**Searching crystals of space group Pmc2_1 that contain oxygen for a chosen density**

Here the target is a density of 4.84 g/cm³, within 0.06 g/cm³. There are 9 crystals of space group Pmc2_1 that contain oxygen to choose from. We work through them one at a time with MACE-MPA-0 in MACE. The mean atomic mass of each candidate is known in advance. Here it is.

| candidate | mean atomic mass (u) |
|---|---|
| Mg2AgBiO4 | 54 |
| SrSc2ZrO6 | 36 |
| LuNbO4 | 55 |
| ZnCdO2 | 52 |
| InCuSnO4 | 52 |
| InHgSnO4 | 71 |
| ZnCdGeO4 | 45 |
| HgSiH2O4 | 37 |
| InAgSnO4 | 58 |

We use a rule from earlier results for crystals of space group Pmc2_1 that contain oxygen. A higher mean atomic mass usually comes with a higher density. This guides the choice. InCuSnO4 comes first. Its density is 6.89 g/cm³. That is too high. So we pick a crystal with a lower mean atomic mass: SrSc2ZrO6, whose mean atomic mass is 36 u. It gives 4.81 g/cm³. This is the crystal we were looking for.